From a set of 10 sheets that contain germanium, a crystal with a minimum direct gap of 0.792 eV, within 0.060 eV, is to be found by successive r2SCAN+D3(BJ) calculations with VASP. For each candidate, the mean nearest-neighbour distance obtained in earlier calculations is summarised in the table below.

\begin{tabular}{lrr}
\hline
candidate & form & mean nearest-neighbour distance (Å) \\
\hline
GeP & single layer & 2.33 \\
GeSnSe3S & 2 layers & 2.54 \\
GeSnBi4Te8 & single layer & 3.02 \\
Ge2CO2 & 2 layers & 1.83 \\
GeSn3Se8 & 2 layers & 2.65 \\
GeSnSe4 & 2 layers & 2.60 \\
GeSn2S6 & single layer & 2.46 \\
GeSn3S8 & 2 layers & 2.50 \\
La2GeBr2 & 2 layers & 3.08 \\
ZnGeCl6 & single layer & 2.33 \\
\hline
\end{tabular}

In previous results for sheets that contain germanium, the mean nearest-neighbour distance and the minimum direct gap tend to move in opposite directions, so a larger mean nearest-neighbour distance is taken to indicate a smaller minimum direct gap when candidates are selected. The search begins with GeSnSe3S, for which a minimum direct gap of 0.618 eV is calculated. Since this result is too low, a crystal with a smaller mean nearest-neighbour distance is selected next: GeSn2S6, with 2.46 Å, which gives 1.902 eV. The target is estimated at a mean nearest-neighbour distance of about 2.53 Å by a straight line through the last two points, and GeSn3S8, with 2.50 Å, is the closest remaining choice. It gives 1.535 eV. The search was concluded without a match. Based on the results obtained and the selection rule applied, the sought crystal is expected to have a mean nearest-neighbour distance between 2.50 Å and 2.54 Å, but no untried candidate falls within this interval. The closest result, 0.618 eV, was obtained for GeSnSe3S.